We looked for the pressure at which the volume per atom of Co3RuSi8 (R-3m) comes to 12.677 Å³, allowing a tolerance of 0.020 Å³. Each run used PBEsol in VASP 6.6.1. Bear in mind that we can only look at 0, 2, 4, 6 and 8 GPa, since those are the settings for which runs can be done here.

Starting from 0 GPa, the first result is 13.047 Å³. The value so far is too high. Since pressure lowers the volume per atom, the next setting to try is 2 GPa, which gives 12.915 Å³.

A straight line through the last two runs reaches the target at about 5.6 GPa. The nearest available setting is 6 GPa, which gives 12.671 Å³. The search is finished: the result lies within the tolerance, reached in three runs.